The question here is which of the 10 crystals that contain niobium comes to a density of 9.4 g/cm³, to within 0.3 g/cm³. Calculations are done one candidate at a time, with PET-OMat-S in UPET 0.3.1. The candidates and their previously known mean atomic mass are listed here.

\begin{tabular}{lr}
\hline
candidate & mean atomic mass (u) \\
\hline
NbVZnCdO7 (P1) & 39.42 \\
Nb2CrSi6 (C222) & 45.15 \\
Nb2Ni3Ag (R-3m) & 78.29 \\
NbMo2 (CdI2 type) & 94.94 \\
Ta5NbC2N4 (Cm) & 89.81 \\
Ta2NbVSe8 (P-1) & 94.79 \\
NbNiGe (P6\_3mc) & 74.74 \\
NbInS4 (R-3m) & 55.99 \\
NbMnC2 (Amm2) & 42.97 \\
TiNbCo8W2 (P3m1) & 81.66 \\
\hline
\end{tabular}

For crystals that contain niobium, earlier results link a higher mean atomic mass to a higher density in most cases, so candidates were chosen with this in mind.

1. NbNiGe is calculated first and gives 8.4 g/cm³.
2. Too low. Moving to a higher mean atomic mass, the search takes TiNbCo8W2, at 81.66 u, which returns 11.1 g/cm³.
3. Taking the last two results as points on a straight line places the target at a mean atomic mass near 77.30 u. With 78.29 u, Nb2Ni3Ag is the nearest remaining candidate. It gives 9.1 g/cm³.

That matches 9.4 g/cm³ closely enough, so the search stops after three runs.